The goal is a crystal with a maximum gap near the Fermi level of 2.775 eV, within 0.100 eV. The candidates are 16 point defects in crystals that contain aluminium. We compute them one after another with PBEsol in the unnamed plane-wave code. Known values of the distance to the site's neighbours, from earlier calculations, are listed for each candidate in the table.

| candidate | crystal structure | defect | mean distance to neighbours (Å) |
|---|---|---|---|
| AlAs | wurtzite | Te-doped, cell of 48 atoms | 2.6914 |
| Al7GaAs8 | P-4m2 | Pb-doped, cell of 32 atoms | 2.7510 |
| Al2GaInP4 | R3m | Cd-doped, cell of 32 atoms | 2.4897 |
| Al2Ru | Fddd | 25% Si | 2.6238 |
| AlGa2In3P6 | P31m | Hg-doped, cell of 36 atoms | 2.4955 |
| AlAgSnTe4 | I-4 | Si-doped, cell of 35 atoms | 2.5433 |
| Al3CuP2Se2 | P-4m2 | S-doped, cell of 32 atoms | 2.4255 |
| Al5GaN6 | P3m1 | O-doped, cell of 48 atoms | 1.9503 |
| LaAlO3 | Imma | Zn-doped, cell of 40 atoms | 2.0009 |
| LiZrAlPd | F-43m | Ta-doped, cell of 32 atoms | 2.6729 |
| AlAgTe2 | I-42d | Ge-doped, cell of 32 atoms | 2.4910 |
| ZnAl2O4 | spinel | Se-doped, cell of 56 atoms | 2.1592 |
| Sc3AlInN5 | Cm | O-doped, cell of 30 atoms | 2.2726 |
| Al5Ga2Sb2As5 | R3m | Be-doped, cell of 42 atoms | 2.3504 |
| YAl4N5 | C2/m | Hf-doped, cell of 60 atoms | 2.1732 |
| Al2Ga4SbAs5 | Pm | Te-doped, cell of 48 atoms | 2.6926 |

Among point defects in crystals that contain aluminium, those with a larger distance to the site's neighbours mostly have a smaller maximum gap near the Fermi level, according to earlier results. The search uses this trend. Ta-doped LiZrAlPd is calculated first. The result is 0.906 eV. Since the value is below the target, we try Hf-doped YAl4N5, with a smaller distance to the site's neighbours of 2.1732 Å. This gives 1.662 eV. The value lies below the target, so we move to a smaller distance to the site's neighbours. O-doped Al5GaN6 has 1.9503 Å and gives 2.856 eV. It matches 2.775 eV within the tolerance. The search ends after three runs.